Which biaxial strain in the (10-10) plane gives ZnO (wurtzite) a mean nearest-neighbour distance of 1.996 Å? A deviation of up to 0.001 Å is accepted. The mean nearest-neighbour distance is calculated with PET-OMat-S+D3(BJ) in UPET. The choice of setting is limited to -2.4, -1.2, 0, +1.2 and +2.4 %.

We start at 0 % and get 1.988 Å.

The value so far is too low. Since stretching a crystal usually moves its atoms apart, the next setting is +1.2 %. It gives 1.996 Å.

This is within the tolerance. The search ends.